The task is to find, among 14 crystals that contain nickel, a crystal whose elastic constant C33 lies within 6.0 GPa of 272.9 GPa. Candidates are calculated one after the other with PET-OMat-S in UPET. Earlier calculations provide the volume per atom for every candidate, as listed in the table.

\begin{tabular}{lr}
\hline
candidate & volume per atom (Å³) \\
\hline
Co2Ni2RuSi10 (R3m) & 13.45 \\
Al3NiRu (I4mm) & 13.32 \\
Cd2Co3Ni3C2 (P-4m2) & 11.36 \\
Al2Ni5Pd (I4/mmm) & 11.91 \\
ZrNiGe2 (P4/nmm) & 16.34 \\
MnFe2Ni2 (P4/mmm) & 11.21 \\
Fe2Ni2Ir5Si (P4/mmm) & 13.05 \\
Mn2Ni3Ir3 (P4mm) & 12.69 \\
Al6Ni3PtRu2 (P4/mmm) & 13.05 \\
NaFeNiAs2 (I-4m2) & 17.50 \\
V2NiMoSi2 (R3m) & 14.08 \\
NiAuSnSb (P3m1) & 20.45 \\
FeNi2Mo (P4/mmm) & 12.24 \\
Ni2Pt2SiGe (P4mm) & 13.41 \\
\hline
\end{tabular}

Since earlier results for crystals that contain nickel show that those with a larger volume per atom mostly have a lower elastic constant C33, the volume per atom of each candidate offered a guide to where its elastic constant C33 would lie.

The first result is that of ZrNiGe2: 163.8 GPa. The result is too low. Turning to a smaller volume per atom, the next candidate is Mn2Ni3Ir3 (12.69 Å³), which gives 272.6 GPa. The search ends here, as this crystal is the one that was looked for.